To find the strain along [0001] under uniaxial stress that brings the volume per atom of La2CrFeO6 (R-3) to 12.29 Å³ (within 0.01 Å³), a series of MACE-MPA-0 calculations was run in MACE 0.3.16. Runs are available only at -3, -2, -1 and 0 %.

A first calculation at -1 % returns 12.36 Å³. At this stage the value is too high. Given that stretching a crystal usually gives it more volume, -2 % is the setting to try. It returns 12.29 Å³. The result meets the target (12.29 Å³) within tolerance. Search complete.